**Setting the density of states near the Fermi level of NbW2 (I4/mmm) by thickness of a film with (001) faces**

The aim is to find the thickness of a film with (001) faces at which NbW2 (I4/mmm) has a density of states near the Fermi level of 2.018 states/eV per atom within 0.050 states/eV per atom, using PBE calculations in GPAW. Runs are available only at 4.8, 9.7, 14.5 and 19.4 Å.

A first calculation at 14.5 Å yields 1.181 states/eV per atom. Below target. A second point at 9.7 Å is needed to see the direction and gives 1.605 states/eV per atom. The last step went the right way but not far enough, so the next run is at 4.8 Å. It gives 2.039 states/eV per atom. The value falls inside the tolerance, and the search ends here.